The aim is to find, by calculation with PET-MAD-S 1.6 in UPET 0.3.1, the biaxial strain in the (001) plane for which the strain normal to the plane of ScInN2 (C2/m) equals -0.734 % within 0.070 %. Calculations are available at -1, -0.5, +0.5 and +1 % and at no other settings.

A first calculation is made at -0.5 % and returns 0.380 %. It is known that a crystal that is stretched in a plane usually gets thinner across it. Given a value that is too high, the search turns to +0.5 %, where the result is -0.361 %.

A linear estimate from the last two results puts the target near +1.00 %. The closest setting that can be used is +1 %, where the result is -0.719 %. Since this falls within the tolerance, the search is complete.